This search looks for a crystal with an effective electron mass of 0.41 mₑ, within 0.02 mₑ, among 16 crystals of space group P-4m2. Each candidate is calculated separately with PBEsol as implemented in Quantum ESPRESSO. For each candidate, the minimum direct gap from earlier calculations is given in the following table.

| candidate | minimum direct gap (eV) |
|---|---|
| Al3GaSb2As2 | 0.762 |
| MgCdTe2 | 1.410 |
| ScAlN2 | 2.864 |
| Nb2Co2SiGe | 1.222 |
| KNaZrN2 | 1.767 |
| Be4Te3Se | 1.716 |
| Mg2TeS | 1.666 |
| In6AsP5 | 0.366 |
| Cd3HgS4 | 0.520 |
| YGaN2 | 1.753 |
| Zr3GeO8 | 1.091 |
| TiGeO4 | 2.093 |
| InAlN2 | 1.091 |
| ZnCdTe2 | 0.827 |
| YAl2Ga3N6 | 1.736 |
| Be2TeSe | 1.677 |

Earlier results for crystals of space group P-4m2 show that those with a larger minimum direct gap mostly have a larger effective electron mass. This guides the choice of candidates.

1. The first calculation, for Cd3HgS4, gives 0.07 mₑ.
2. As the result lies below the target, TiGeO4 is chosen next for its larger minimum direct gap of 2.093 eV. It yields 0.37 mₑ.
3. Since the value falls short of the target, the search moves to a larger minimum direct gap and takes ScAlN2 (2.864 eV). Its result is 0.62 mₑ.

The minimum direct gap of the wanted crystal is expected to lie between 2.093 eV and 2.864 eV, according to the results to date and the rule that guided the search. No untried candidate falls within these bounds, so the search ends here. The closest value, 0.37 mₑ, was obtained for TiGeO4.